MnPtSn (half-Heusler): the biaxial strain in the (111) plane that gives a density of 10.774 g/cm³ within 0.020 g/cm³ is sought. Each run uses PBEsol in VASP. Runs are possible only at -2, -1, 0, +1 and +2 %.

Starting at 0 %: 10.694 g/cm³. As stretching a crystal usually lowers its density, a value that is too low calls for a step toward -1 %. That run gives 10.779 g/cm³.

That meets the target of 10.774 g/cm³ within tolerance. Search closed after two runs. For exactly 10.774 g/cm³, interpolation gives about -0.94 %.